Target: a maximum zone-centre phonon frequency without LO shift of 308.56 cm⁻¹, give or take 3.00 cm⁻¹. Candidates: 10 crystals of space group R3 that contain selenium. Method: PBEsol in VASP 6.6.1, one crystal per run.

Known beforehand, the mean atomic mass of the candidates:

| candidate | mean atomic mass (u) |
|---|---|
| Al2GaInSe6 | 71.2 |
| LiTa2AgSe6 | 95.1 |
| Al2Se3 | 58.2 |
| AlGaIn2Se6 | 80.0 |
| ScAlGa2Se6 | 68.5 |
| AlGa3Se6 | 71.0 |
| Sc2GaInSe6 | 74.8 |
| ZrCdAu6Se6 | 132.8 |
| Sc2AlGaSe6 | 66.0 |
| ScAl2InSe6 | 68.8 |

Earlier results on crystals of space group R3 that contain selenium link the two properties. Where the mean atomic mass is higher, the maximum zone-centre phonon frequency without LO shift is mostly lower, and this guides which candidate to try.

1. The first run, for ZrCdAu6Se6, gives 234.97 cm⁻¹.
2. Too low, so we go to a lower mean atomic mass: LiTa2AgSe6 (95.1 u), which gives 298.13 cm⁻¹.
3. A straight line through the last two results puts the target at a mean atomic mass of about 88.9 u. Of the candidates left, AlGaIn2Se6 comes nearest, at 80.0 u, and gives 267.84 cm⁻¹.
4. AlGaIn2Se6 went the wrong way, against the rule of thumb. The mean atomic mass does not decide everything. We continue. Since that is too low, we pick a crystal with a lower mean atomic mass, namely Sc2AlGaSe6 at 66.0 u. It gives 321.12 cm⁻¹.
5. On a straight line through the last two points, the target needs a mean atomic mass of roughly 69.3 u. Nearest among those left: ScAl2InSe6, at 68.8 u. It gives 306.78 cm⁻¹.

That fits, so the search stops with this crystal after five runs.